So, for FeNi2S4 (spinel): which biaxial strain in the (111) plane brings its mean nearest-neighbour distance to 2.140 Å, to within 0.001 Å? We'll work it out with PBEsol, using VASP. We can only run it at -1.5, -0.75, 0, +0.75 and +1.5 %, so those are the settings to pick from.

We start at +1.5 % and get 2.144 Å. So far the result is too high. The physics helps here: stretching a crystal usually moves its atoms apart. Following that, we pick 0 %, which comes out at 2.135 Å.

The linear estimate from the last two runs puts the target at about +0.83 %. At +0.75 %, the nearest option, we get 2.140 Å. That's within the tolerance of the target, so we can stop here.